The aim here is to find which of 8 sheets that contain strontium has an electron affinity of 1.18 eV within 0.06 eV, calculating the electron affinity with PBEsol in GPAW for one candidate at a time. The table below lists the band gap of each candidate, as known from earlier calculations.

```
candidate,band gap (eV)
SrBiSe2F,0.689
SrBiS2F,0.733
SrBiO2F,1.377
SrSbSe2Cl,0.290
SrO,2.130
SrBi2Se4,1.127
SrBiTe2F,0.821
SrSbSe3,1.327
```

Since earlier results for sheets that contain strontium mostly pair a larger band gap with a smaller electron affinity, candidates were chosen with this in mind.

SrBiS2F is taken first, and its electron affinity comes to 4.40 eV.

To bring the value down, the search moves to a larger band gap and takes SrO (2.130 eV), which gives 1.19 eV.

This is the crystal that was sought, and the search ends here.